We search among 8 crystals of space group P6_3/mmc that contain indium for one with a maximum zone-centre phonon frequency without LO shift of 168.54 cm⁻¹. A difference of 6.00 cm⁻¹ is allowed. Each candidate is calculated in turn with PBEsol in the unnamed code.

The bulk modulus of every candidate is known from earlier calculations. Here they are.

| candidate | bulk modulus (GPa) |
|---|---|
| GaInS3 | 79.99 |
| Ti2InGe | 95.22 |
| ZrInNi2 | 153.28 |
| In3Co | 50.07 |
| GaInO3 | 186.36 |
| NaIn2 | 28.10 |
| LaInGe | 64.38 |
| ScInS2 | 54.25 |

For crystals of space group P6_3/mmc that contain indium, earlier results link bulk modulus and maximum zone-centre phonon frequency without LO shift. Where the bulk modulus is higher, the maximum zone-centre phonon frequency without LO shift is mostly higher too. This helps us pick candidates.

We begin with In3Co and obtain 227.38 cm⁻¹. The result is too high. A crystal with a lower bulk modulus should help. We choose NaIn2, at 28.10 GPa, and get 165.25 cm⁻¹. This crystal meets the target of 168.54 cm⁻¹. The search ends after two runs.